Problem: at which strain along [001] under uniaxial stress does the minimum direct gap of TaNO (P2_1/c) reach 2.132 eV, within 0.010 eV? Calculations with PBE in the unnamed code answer this. Only the following settings are available for calculation: -3.6, -2.4, -1.2 and 0 %.

Starting at 0 % gives 2.194 eV. The first run, made at the end of the available range, gave too high a value. This leaves the settings on one side only. Of these, -2.4 % is next, and it yields 2.061 eV. A line through the last two points meets the target at about -1.1 %. The run at -1.2 %, the nearest setting, yields 2.138 eV. The result lies within the tolerance, and the search stops here, after three runs.